Formation energy as a selection criterion for crystals of space group P4/mmm that contain silicon

The aim is to identify which of 11 crystals of space group P4/mmm that contain silicon has a formation energy of -0.496 eV/atom, within 0.030 eV/atom. The formation energy is calculated for one candidate at a time, using SCAN in VASP.

The following table lists the candidates and their known mean atomic mass.

\begin{tabular}{lr}
\hline
candidate & mean atomic mass (u) \\
\hline
RuSi2 & 52.4 \\
IrRuSi2 & 87.4 \\
ZrHfRu4Si4 & 78.6 \\
FeSi2 & 37.3 \\
SiH2S & 15.5 \\
SiTeH2 & 39.4 \\
FeRuSi4 & 44.9 \\
CoRuSi2 & 54.0 \\
SiH2Se & 27.3 \\
HfTaRu4Si4 & 87.6 \\
NiRuSi2 & 54.0 \\
\hline
\end{tabular}

For crystals of space group P4/mmm that contain silicon, previous results indicate that the formation energy is mostly lower where the mean atomic mass is higher. The next candidate is chosen on this basis.

Starting with SiTeH2, the result obtained is 0.293 eV/atom. This is too high, so a crystal with a higher mean atomic mass is chosen next: IrRuSi2, with a mean atomic mass of 87.4 u. It gives -0.524 eV/atom. The value agrees with the target of -0.496 eV/atom within the tolerance, so this crystal is the one being looked for.